## Which shear strain between [110] and [001] gives Si (diamond) the wanted band gap

For Si (diamond), we vary the shear strain between [110] and [001] and calculate the band gap with mTASK in VASP until it meets 1.217 eV, within 0.010 eV. All calculations use structures relaxed beforehand with r2SCAN. Only the settings 0, +1.12, +2.25 and +3.38 % are available for runs.

The search begins at 0 %, with a result of 1.354 eV. An extreme setting gives the first value, and that value is too high. The search therefore continues on the one remaining side with +1.12 %, which returns 1.288 eV. From a linear estimate on the last two points, the target lies at about +2.3 %. The run at the nearest setting, +2.25 %, gives 1.211 eV. That is within the tolerance, which ends the search after three runs.